### Biaxial strain in the (0001) plane as a handle on the in-plane stress of TaNbAg2O6 (R3)

What we want is the biaxial strain in the (0001) plane at which TaNbAg2O6 (R3) has an in-plane stress of 3.827 GPa, give or take 0.400 GPa. To find it, we run PBE calculations in VASP. Here the choice is fixed in advance: a run is possible at -2, -1, +1 and +2 % and at no other setting.

We start at -1 % and get -2.272 GPa.
Here is the reasoning. The value is too low, and more stretching needs more tensile stress. Following that, we pick +1 % and get 2.071 GPa.
If the change were linear, the target would be at about +1.8 %. Nearest to that is +2 %, and the run there gives 3.932 GPa.
Here the result is inside the tolerance, and the search is done after three runs.